Finding the biaxial strain in the (0001) plane at which TaWS4 (P-6m2) attains a target in-plane stress

At what biaxial strain in the (0001) plane does the in-plane stress of TaWS4 (P-6m2) come to 2.8 GPa, within 0.3 GPa? Calculations with PBE+D3(BJ) in VASP provide the answer. I could run the calculations only at the following settings: -1, -0.5, +0.5 and +1 %.

The first run, at -0.5 %, gave -1.6 GPa.

The last result was too low, and because more stretching needs more tensile stress, the following run used +1 %. It returned 2.6 GPa.

This is within the tolerance, so the search ended there after two runs.